**Step by step: reaching a chosen minimum direct gap in MgZnO2 (P3m1) by changing the biaxial strain in the (0001) plane**

We want to find the biaxial strain in the (0001) plane at which MgZnO2 (P3m1) has a minimum direct gap of 3.37 eV, allowing 0.02 eV either way. Each run is a calculation with HSE06@PBE in GPAW. The geometry of each crystal comes from an earlier relaxation with PBE, a separate method. Runs are available at 0, +1.2, +2.4 and +3.6 % and at no other settings.

Starting at +3.6 %, the calculation returns 3.34 eV. The value from the first run, made at the end of the range, is too low. The remaining settings all lie on one side, so +1.2 % comes next. It yields 3.44 eV. From a linear estimate through the last two runs we get about +2.9 %, so we run at the nearest available setting, +2.4 %. It gives 3.42 eV. The search ends without a match. The settings +2.4 % and +3.6 % sit next to each other, and the target of 3.37 eV falls between their results, yet both miss the tolerance. Of the two, +3.6 % comes closest with 3.34 eV. If we draw a straight line between the two results, it meets the target at roughly +3.1 %.